## Screening crystals that contain calcium for a target band gap

This search looks among 12 crystals that contain calcium for one with a band gap of 2.120 eV, within 0.090 eV. Candidates are calculated one by one with PBEsol in the unnamed code.

All candidates have a known mean atomic mass. The table gives these values.

| candidate | structure | mean atomic mass (u) |
|---|---|---|
| BaCaH4 | Pmn2_1 | 30.2 |
| CaTe | NiAs type | 83.8 |
| Ca2In2O5 | Pmm2 | 43.3 |
| CaZrAl2O6 | P4/mmm | 28.1 |
| CaPd2P2 | I4/mmm | 63.0 |
| CaGeO3 | cubic perovskite | 32.1 |
| Ca6BiSbN2 | Fm-3m | 59.9 |
| Ba2Ca3As2O2 | I4/mmm | 64.1 |
| CaMg2N2 | P-3m1 | 23.3 |
| CaPbO3 | R-3 | 59.1 |
| Cs2Ca2AsP | P4mm | 75.3 |
| CaCu2Sn2 | C2/m | 80.9 |

We choose candidates using a trend in earlier results for crystals that contain calcium. In these, the band gap is mostly smaller when the mean atomic mass is higher. First, Ca6BiSbN2 is calculated. The result is 0.324 eV. The value falls short of the target. CaMg2N2, whose mean atomic mass is lower at 23.3 u, is calculated next. It gives 2.132 eV. The value fits the target within the tolerance. The search ends after two runs.